Selection among vanadium-doped crystals by substitution energy

Calculations with r2SCAN+D3(BJ) in VASP are carried out on 12 vanadium-doped crystals, one at a time, to find one with a substitution energy of 0.68 eV, within 0.10 eV. The change in volume per atom of each candidate is known from earlier calculations and is listed below.

\begin{tabular}{lrrr}
\hline
candidate & crystal structure & defect & change in volume (\%) \\
\hline
NbWSe3S & P3m1 & V-doped, cell of 24 atoms & -0.013 \\
ZrSe2 & CdI2 type & V-doped, cell of 27 atoms & -2.681 \\
ZrPt2Se6 & P-3m1 & V-doped, cell of 36 atoms & -2.672 \\
TaWTeS3 & P3m1 & V-doped, cell of 24 atoms & -1.327 \\
W2Se3S & P3m1 & V-doped, cell of 24 atoms & -0.798 \\
TiSnS4 & P-3m1 & V-doped, cell of 24 atoms & -0.836 \\
WMoSeS3 & P3m1 & V-doped, cell of 24 atoms & -1.100 \\
ZrHf3Se3S5 & Cm & V-doped, cell of 24 atoms & -2.114 \\
SiS2 & CdI2 type & V-doped, cell of 27 atoms & 0.385 \\
WS2 & P6\_3/mmc & V-doped, cell of 24 atoms & -1.104 \\
HfTiS4 & P3m1 & V-doped, cell of 24 atoms & -0.796 \\
Mo4Se5S3 & P3m1 & V-doped, cell of 36 atoms & -0.635 \\
\hline
\end{tabular}

For vanadium-doped crystals, previous results indicate that the substitution energy is mostly lower where the change in volume per atom is larger. The next candidate is chosen on this basis.

For V-doped SiS2, the first crystal considered, the calculation gives −0.42 eV. As the result is too low, a candidate with a smaller change in volume per atom is taken next. For V-doped Mo4Se5S3 (−0.635 %), the calculation gives 0.00 eV. A linear estimate from the two most recent results puts the target near a change in volume per atom of −2.286 %. The nearest remaining candidate is V-doped ZrHf3Se3S5 (−2.114 %), which yields 2.93 eV. Fitting a straight line to the last two points gives a change in volume per atom of roughly −0.978 % for the target. Among the candidates left, V-doped WMoSeS3, with −1.100 %, is closest. Its result is −0.29 eV. From the last two results, a linear estimate indicates a change in volume per atom of approximately −1.405 %. The next candidate is therefore V-doped TaWTeS3 (−1.327 %), with the result 0.66 eV. The value agrees with the target of 0.68 eV within the tolerance, so this crystal is the one being looked for.